Using PBE in CP2K, we compute the minimum optical phonon frequency of 9 crystals with the half-Heusler structure that contain germanium one by one until a candidate reaches 191.32 cm⁻¹ within 5.00 cm⁻¹. The table below gives the volume per atom of every candidate from earlier calculations.

```
candidate	volume per atom (Å³)
ScTlGe	26.367
TiNiGe	15.222
ScInGe	25.351
HfNiGe	16.777
ScHgGe	23.380
TiPtGe	17.982
ZrNiGe	17.180
HfPtGe	19.616
ZrPtGe	20.004
```

The choice of candidates follows a trend seen in earlier results for crystals with the half-Heusler structure that contain germanium. In these, a larger volume per atom usually comes with a lower minimum optical phonon frequency.

For TiNiGe, the first candidate, the calculation gives 235.35 cm⁻¹.

Since the result is too high, the next candidate has a larger volume per atom. HfPtGe (19.616 Å³) gives 166.71 cm⁻¹.

From a straight line through the two most recent results, the target corresponds to a volume per atom of about 18.041 Å³. The closest remaining crystal is TiPtGe (17.982 Å³), with a result of 192.32 cm⁻¹.

This crystal is therefore the one we look for, and the search ends.